The task is to find, among 9 crystals that contain zinc, a crystal with a formation energy of -1.177 eV/atom. The tolerance is 0.050 eV/atom. The calculations use r2SCAN in VASP, one candidate at a time. The volume per atom of every candidate is known from earlier calculations. It is shown below.

```
candidate,volume per atom (Å³)
HfZnN2 (I4_1/amd),11.3
ZnSiN2 (Ima2),11.8
ZnSnAsP (Pmm2),23.9
ZnO (P4_2/mnm),12.4
Zn5Se2S3 (Cm),20.8
HfZnO3 (R3c),11.5
Zn3Se2S (R3),21.6
ScZn2Ge2 (I4/mmm),17.6
Cu2ZnSnS4 (Ama2),20.0
```

For crystals that contain zinc, earlier results link volume per atom and formation energy. When the volume per atom is larger, the formation energy is mostly higher as well. This guides the search.

The first candidate is ScZn2Ge2. Its formation energy comes out at -0.220 eV/atom. Since the result is too high, the next candidate has a smaller volume per atom. It is ZnSiN2, whose volume per atom is 11.8 Å³. The calculation gives -0.550 eV/atom. The result is too high. The search moves to a smaller volume per atom. The next candidate is HfZnN2, at 11.3 Å³. It yields -1.193 eV/atom. This value is close enough to -1.177 eV/atom. The search is complete after three runs.